This search uses HSE06 in the unnamed code to find out at which biaxial strain in the (110) plane the volume per atom of W2SO5 (P4mm) comes to 19.78 Å³, within 0.03 Å³. Runs can be done only at 0, +0.5, +1 and +1.5 %, and at no other settings.

The search opens with a run at +0.5 %. The result is 19.36 Å³. The current value is too low. It is known that stretching a crystal usually gives it more volume, so +1.5 % is the sensible next setting. It gives 19.77 Å³. Close enough to 19.78 Å³, so no further runs are needed.